Among 10 crystals of space group P3m1, we search for one with a minimum optical phonon frequency of 28.7 cm⁻¹, within 3.0 cm⁻¹. Candidates are calculated one at a time with PET-OMat-S in UPET.

The table lists the bulk modulus of the candidates, taken from earlier calculations.

```
candidate	bulk modulus (GPa)
Ta2NbCN2	311.9
SiGe2Pb	46.6
Al3In3As5P	58.0
HfTi2CN2	252.0
MgCd5Se4S2	46.9
TaSnPbC	61.4
AlCoAg	110.4
V3WSi2C2	208.3
B3SbAsP	121.6
Hg3TeSe2	37.4
```

The choice is guided by earlier results for crystals of space group P3m1: where the bulk modulus is higher, the minimum optical phonon frequency is mostly higher as well.

We start with B3SbAsP, which gives 102.8 cm⁻¹. The value is above the target. A candidate with a lower bulk modulus, SiGe2Pb at 46.6 GPa, gives 29.4 cm⁻¹. The result is within tolerance, and the search ends with this crystal after two runs.